**Finding the biaxial strain in the (10-10) plane at which Li3N (P6/mmm) reaches a target mean nearest-neighbour distance**

The mean nearest-neighbour distance of Li3N (P6/mmm) depends on the biaxial strain in the (10-10) plane. Using PBEsol in VASP, we search for the setting that brings it to 1.95 Å, within 0.01 Å. Calculations can be carried out only at the following settings: -3, -1.5, 0, +1.5 and +3 %.

Starting at +1.5 %, the value comes out as 2.01 Å. The value obtained so far is too high. Since stretching a crystal usually moves its atoms apart, the next run uses -1.5 %, which gives 1.98 Å. The last two runs suggest, by a linear estimate, a setting of about -4.5 %. The closest one available is -3 %, and it yields 1.95 Å. Since this is within the tolerance, the search is complete.